We want to find the strain along [0001] under uniaxial stress at which B2SbAs (R3m) has a transverse strain of 0.39 %, give or take 0.04 %. To get there, we run LDA in CP2K. Keep in mind that the choices are -3, -1.5, +1.5 and +3 %. We can't do a run at any other setting.

Our first run is at −1.5 %, and it comes out at 0.19 %. We know that a crystal that is stretched in one direction usually shrinks across it. With the current value too low, the sensible next step is −3 %, and that gives 0.40 %. This result meets the target within the tolerance, and with two runs made, we're finished. Interpolated between the runs, the setting for exactly 0.39 % would be around −2.93 %.